# Choice of biaxial strain in the (0001) plane for a target band gap in Li2TaNbO6 (R3)

For Li2TaNbO6 (R3), the band gap is to be brought to 6.087 eV, within 0.007 eV, by choice of biaxial strain in the (0001) plane. Each run is a calculation with GLLB-SC in GPAW 26.7.0. Before these calculations, the structures were relaxed with PBE. Only the following settings are available for calculation: -2.4, -1.2, 0, +1.2 and +2.4 %.

A first calculation at 0 % returns 6.053 eV. Too low, direction unknown. Second run at −1.2 %: 6.082 eV. The tolerance is met, so no further run is needed.